I looked for the strain along [110] under uniaxial stress at which LaAlO3 (cubic perovskite) has a uniaxial stress of -3.755 GPa, within 0.700 GPa. The runs used PBE in the unnamed code. We can only run it at -2, -1, +1 and +2 %.

At -2 %, the result was -6.924 GPa. The value so far is too low. We know that more stretching needs more tensile stress. So I tried -1 % next. It gives -3.361 GPa. This lies within the tolerance of the target. The search took two runs.